The question addressed is which of 13 crystals of space group R-3 that contain oxygen reaches a band gap of 3.1 eV, within 0.2 eV. The band gap is obtained candidate by candidate from PBE calculations in Quantum ESPRESSO. The candidates and their formation energy, as known from earlier calculations, are given in the table below.

| candidate | formation energy (eV/atom) |
|---|---|
| ScIn3O6 | -2.0368 |
| TlCuC2O6 | -1.0285 |
| KSbO3 | -1.5711 |
| TiFeO3 | -2.2242 |
| LiSbO3 | -1.6200 |
| MgSnO3 | -2.0594 |
| Al6WO12 | -2.6686 |
| MgTiO3 | -2.9604 |
| La2ScAlO6 | -3.3821 |
| Li2IrReO6 | -1.5150 |
| MgSiO3 | -2.6785 |
| Na6CuAgO4 | -1.0087 |
| Cu2ReMoO6 | -1.1970 |

In earlier results for crystals of space group R-3 that contain oxygen, the crystals with a higher formation energy mostly have a smaller band gap. The search makes use of this.

The first calculation, for MgSnO3, gives 2.6 eV. This is too low, so a crystal with a lower formation energy is taken next. The choice is TiFeO3, with a formation energy of -2.2242 eV/atom, and it gives 0.0 eV. For TiFeO3 the result departs from the target rather than approaching it. The formation energy therefore cannot be the sole guide, and further candidates are examined. Since the result is too low, the search moves to a lower formation energy. The candidate La2ScAlO6, whose formation energy is -3.3821 eV/atom, gives 4.4 eV. Drawing a straight line through the two most recent results, one expects the target at a formation energy of roughly -3.0400 eV/atom. Among those left, MgTiO3 (-2.9604 eV/atom) is nearest, and its result is 3.6 eV. A straight line through the last two results puts the target at a formation energy of about -2.6968 eV/atom. Of the remaining candidates, MgSiO3 comes closest, at -2.6785 eV/atom, and gives 5.8 eV. The value obtained for MgSiO3 runs counter to the rule of thumb and lies further from the target. Other influences besides the formation energy are thus at work, and the search goes on. Since the result is too high, the search moves to a higher formation energy. The candidate Al6WO12, whose formation energy is -2.6686 eV/atom, gives 3.1 eV. The search among the crystals is therefore complete, with this crystal meeting the target of 3.1 eV.